Which of 13 crystals of two elements has a minimum direct gap of 0.97 eV, within 0.10 eV? We calculate the minimum direct gap one candidate at a time with PBE in Quantum ESPRESSO. The geometries used here come from earlier relaxations with rev-vdW-DF2.

Each candidate's mean atomic mass is already available, as shown below.

```
candidate          mean atomic mass (u)
MoSe2 (P6_3/mmc)                   84.6
WTe2 (P6_3/mmc)                   146.3
PbO (P4/nmm)                      111.6
CdS (NiAs type)                    72.2
SnO (Cmc2_1)                       67.4
SnO (Pmn2_1)                       67.4
GeF2 (rutile)                      36.9
SiC (P6_3mc)                       20.0
WSe2 (P6_3/mmc)                   113.9
SiC (P-6m2)                        20.0
SiC (zinc blende)                  20.0
BN (P-6m2)                         12.4
GeO (Cmc2_1)                       44.3
```

In earlier results for crystals of two elements, candidates with a higher mean atomic mass were mostly those with a smaller minimum direct gap. This informs which one we try next. SiC (P6_3mc) comes first, and its minimum direct gap is 3.13 eV. The value is above the target. The next candidate should have a higher mean atomic mass. MoSe2 has 84.6 u, and it gives 1.42 eV. Fitting a straight line to the last two results gives a mean atomic mass near 101.6 u. Running PbO, at 111.6 u, yields 2.21 eV. The result for PbO breaks the rule of thumb, a reminder that the mean atomic mass is not the only factor. The search continues. To bring the value down, the search moves to a higher mean atomic mass and takes WTe2 (146.3 u), which gives 1.01 eV. This crystal is the one we were looking for, and the search ends here after four runs.